We look for the strain along [110] under uniaxial stress at which NiSi3P4 (I-42m) has a mean nearest-neighbour distance of 2.1909 Å. A deviation of up to 0.0005 Å is accepted. The calculations use PET-OMAD-S in UPET 0.3.1. We can run calculations at the following settings only: 0, +1.5, +3 and +4.5 %.

A first calculation at 0 % yields 2.1894 Å. The current value is too low. From physics, stretching a crystal usually moves its atoms apart. The search therefore moves to +3 %. This run gives 2.1945 Å.

A straight line through the last two runs reaches the target at about +0.9 %. The nearest available setting is +1.5 %. It gives 2.1918 Å. No available setting meets the target. The results for 0 % and +1.5 % lie on either side of 2.1909 Å. Both miss the tolerance. The closest is +1.5 %, which gives 2.1918 Å. Straight-line interpolation puts the target at about +0.9 %.